Calculations with PBEsol, run in GPAW, can tell us at which thickness of a film with (11-20) faces the minimum direct gap of AlBP2 (P3m1) comes to 0.94 eV, within a tolerance of 0.03 eV. The calculations can only be carried out at a fixed set of settings, namely 3.5, 7, 10.5 and 13.9 Å.

We begin at 7 Å, which gives 1.12 eV. The value is above the target, but from one run we cannot yet tell which way the setting should change. A second run at 13.9 Å gives 0.67 eV. The target lies between the results at 7 Å and 13.9 Å, so the next run is at 10.5 Å, between the two. It gives 0.92 eV. The target of 0.94 eV has now been reached closely enough, and the search finishes after three runs.